### Searching crystals of three elements for a wanted maximum zone-centre phonon frequency without LO shift

Question: which of these 8 crystals of three elements reaches a maximum zone-centre phonon frequency without LO shift of 159 cm⁻¹, within 10 cm⁻¹? We answer it with PW91 in Quantum ESPRESSO, one candidate per run.

For each candidate, the mean nearest-neighbour distance is known from earlier work. Here are the values.

| candidate | structure | mean nearest-neighbour distance (Å) |
|---|---|---|
| CaSnO3 | cubic perovskite | 2.198 |
| SrSnO3 | cubic perovskite | 2.222 |
| BaSnO3 | cubic perovskite | 2.261 |
| ScAlN2 | R-3m | 2.127 |
| ZrHfN2 | P4/mmm | 2.283 |
| GeSnO3 | cubic perovskite | 2.193 |
| YPtBi | half-Heusler | 2.922 |
| AgAu2N | P4/mmm | 2.152 |

Among crystals of three elements, the maximum zone-centre phonon frequency without LO shift is mostly lower where the mean nearest-neighbour distance is larger. This is known from earlier results. We choose candidates with it in mind. The search begins with ZrHfN2, which gives 499 cm⁻¹. This is too high. So we pick a crystal with a larger mean nearest-neighbour distance: YPtBi, with 2.922 Å. It gives 154 cm⁻¹. This is the crystal we were looking for.